### Finding the share of Sb replaced by P that gives Al2SbAs (R3m) the wanted bulk modulus

For Al2SbAs (R3m), we search for the share of Sb replaced by P that gives a bulk modulus of 79 GPa, within 1 GPa. Each run uses PBEsol in VASP. We pick the answer from 0, 33.3, 66.7 and 100 %, because those are the only settings we can run.

We begin with 0 %, which gives 61 GPa.

We begin at the edge of the range and get a value that is too low. This leaves one direction open, so we continue with 33.3 % and obtain 67 GPa.

A straight line through the last two runs reaches the target at about 100 %. The nearest available setting is 100 %, which gives 79 GPa.

The result falls within the tolerance, and we stop after three runs.

The following table collects the runs described above in the order in which they were carried out.

| share replaced (%) | bulk modulus (GPa) |
|---|---|
| 0 | 61 |
| 33.3 | 67 |
| 100 | 79 |